## Which of the films with (110) faces has the wanted ionisation energy

Question: which of 11 films with (110) faces has an ionisation energy of 5.7 eV, within 0.1 eV? The ionisation energy is calculated with LDA in GPAW 26.7.0, one candidate at a time. Before these calculations, the crystal structures had been relaxed with r2SCAN. The band gap of every candidate is known from earlier calculations and listed below.

```
candidate     crystal structure    film  band gap (eV)
CuI(110)            zinc blende  19.0 Å          1.274
ZnSe(110)           zinc blende   8.0 Å          1.758
InSb(110)           zinc blende   9.3 Å          0.716
ZrSnS4(110)                Imma   7.7 Å          0.808
TiO2(110)                rutile  13.0 Å          2.017
SiO2(110)                rutile  11.9 Å          4.029
Pb2SeS(110)              P4/mmm  12.0 Å          1.064
Pb2TeSe(110)               P4mm   6.3 Å          0.958
ZnS(110)            zinc blende  11.6 Å          2.233
TlI(110)              CsCl type  14.9 Å          1.603
SnPbTe2(110)             P4/mmm   6.4 Å          0.798
```

For films with (110) faces, earlier results suggest that the ionisation energy is mostly higher where the band gap is larger, so the choice follows the band gap.

First candidate: Pb2SeS(110), with an ionisation energy of 4.7 eV. To go up, the next choice is ZnSe(110), whose band gap of 1.758 eV is larger. It gives 5.9 eV. A straight line through the two latest results reaches the target at a band gap of about 1.642 eV. Next is TlI(110), the closest left at 1.603 eV, giving 5.7 eV. This crystal is the one the search was looking for.